Finding the biaxial strain in the (001) plane that gives LaTiNO2 (I2_12_12_1) a chosen effective electron mass

The aim here is to find the biaxial strain in the (001) plane that gives LaTiNO2 (I2_12_12_1) an effective electron mass of 1.021 mₑ within 0.010 mₑ. All calculations were done with r2SCAN in GPAW. Only 0, +1, +2 and +3 % can be used as settings.

I started at +2 %, which gives 0.978 mₑ. The result falls short of the target, but from one run I cannot tell whether to increase or decrease the setting. A second run at +3 % gives 0.957 mₑ. A linear estimate from the last two points gives about 0.0 %, so I chose the nearest available setting, 0 %. This yields 1.157 mₑ. With the target between the values at 0 % and +2 %, I chose +1 %, which lies between these settings, and obtained 1.017 mₑ. This is within the tolerance of the target, so I stopped the search here. Interpolated between the calculated points, the setting for exactly 1.021 mₑ is roughly +0.97 %.